The task is to find, among 15 crystals that contain silicon, a crystal whose volume per atom lies within 0.50 Å³ of 14.92 Å³. Candidates are calculated one after the other with PBE in VASP 6.6.1.

For every candidate, the mean atomic mass is known in advance. The values are as follows.

| candidate | structure | mean atomic mass (u) |
|---|---|---|
| MoSi4 | Amm2 | 42 |
| SiC | Pnma | 20 |
| Ca4Si3N | P4mm | 32 |
| RhSi3 | Cu3Au type | 47 |
| SiO | P2_13 | 22 |
| SrSi | CsCl type | 58 |
| LiSi2B3 | P-6m2 | 16 |
| SiAs3 | Pm-3n | 63 |
| CdSi2 | rutile | 56 |
| Zr3TiSi8 | Amm2 | 46 |
| SiP2 | I4/mcm | 30 |
| Si5Ge | Cmmm | 36 |
| W2Si3 | Cmmm | 90 |
| Ti2Si | cubic Laves | 41 |
| ZnSi2N | P-3m1 | 34 |

In earlier results for crystals that contain silicon, a larger volume per atom is mostly found together with a higher mean atomic mass. This helps in picking the next candidate.

1. For the first candidate, Ca4Si3N, the calculated volume per atom is 23.05 Å³.
2. This is too high, so a crystal with a lower mean atomic mass is next: SiC, whose mean atomic mass is 20 u. It gives 11.97 Å³.
3. A straight line through the last two results puts the target at a mean atomic mass of about 23 u. Of the candidates left, SiO comes nearest (22 u), and it gives 13.63 Å³.
4. With the value too low, a candidate with a higher mean atomic mass follows. SiP2, whose mean atomic mass is 30 u, gives 15.05 Å³.

With this, the search has found the crystal it was looking for after four runs.